# Adjusting pressure to set the density of Zr4HfO10 (R-3m)

For Zr4HfO10 (R-3m), the pressure giving a density of 7.54 g/cm³, within 0.02 g/cm³, was sought. The runs used PBEsol in the unnamed code. Runs were available for 0, 4, 8 and 12 GPa, and only for these.

The search began at 0 GPa, which gave 7.21 g/cm³. The value so far was too low. Because pressure raises the density, the next run used 8 GPa, which gave 7.43 g/cm³.

Taking a straight line through the previous two runs, the target lay at about 12.0 GPa. 12 GPa was the nearest setting available and gave 7.53 g/cm³. The result lay within the tolerance of the target, so no further runs were made.

The table below lists each run described above, in chronological order.

<table>
<tr><th>pressure (GPa)</th><th>density (g/cm³)</th></tr>
<tr><td>0</td><td>7.21</td></tr>
<tr><td>8</td><td>7.43</td></tr>
<tr><td>12</td><td>7.53</td></tr>
</table>